# Finding the strain along [001] under uniaxial stress at which YZn (CsCl type) reaches a target mean nearest-neighbour distance

The task is to bring the mean nearest-neighbour distance of YZn (CsCl type) to 3.0985 Å, within 0.0010 Å, by changing the strain along [001] under uniaxial stress. Each run is an r2SCAN calculation in the unnamed plane-wave code. The choice is limited to -3, -1.5, 0, +1.5 and +3 %. A run at a setting in between is not possible.

We begin with 0 % and obtain 3.0882 Å. With the value too low, and knowing that stretching a crystal usually moves its atoms apart, we choose +3 %. This run gives 3.0981 Å. That is within the tolerance, so the search stops here.